**Searching crystals of space group P3m1 for a target shear modulus**

We look for a crystal with a shear modulus of 9.8 GPa, give or take 1.0 GPa, among 14 crystals of space group P3m1. Each candidate is calculated in turn with PBE+D3 in CP2K.

Earlier calculations provide the formation energy of every candidate, as summarized in the following table.

```
candidate   formation energy (eV/atom)
Al3As2P                        -0.5374
Al3AsP2                        -0.6160
Sn4SeS7                        -0.4211
Al3SbAsP                       -0.3747
SiPb3                           0.4189
Al2SbAs                        -0.2924
Sn2TeSeS2                      -0.2764
AlIn2AsP2                      -0.3428
Hg3TeSeS                       -0.1221
AlIn3SbAs3                     -0.2091
GaIn2Sb3                       -0.1402
GeSeS                          -0.2032
Cd2Hg2SeS3                     -0.4329
AlTlAsP                        -0.1418
```

In crystals of space group P3m1, as earlier results show, the shear modulus mostly decreases as the formation energy becomes higher. This served as our guide in the search.

We start with AlIn3SbAs3, which gives 24.2 GPa. Too high, so we move to a higher formation energy. The candidate Hg3TeSeS has -0.1221 eV/atom and gives 10.2 GPa. Since this crystal meets the target, we stop here.